**Exercise: tuning the volume per atom of Mg2TeS (P-6m2) through the share of S replaced by Se**

Exercise: find the share of S replaced by Se for which the volume per atom of Mg2TeS (P-6m2) equals 22.74 Å³ to within 0.08 Å³. We use PBE, as implemented in VASP. Runs are possible only at the settings 0, 33.3, 66.7 and 100 %.

Start with a run at 100 %. This gives 23.80 Å³. The first setting lies at the end of the range. Its value is too high. So the search continues on the one side that is left, with 66.7 %. This gives 23.28 Å³. A linear estimate from the last two runs gives about 32 %. The nearest setting we can use is 33.3 %. There the value is 22.77 Å³. That is close enough to 22.74 Å³. No further run is needed.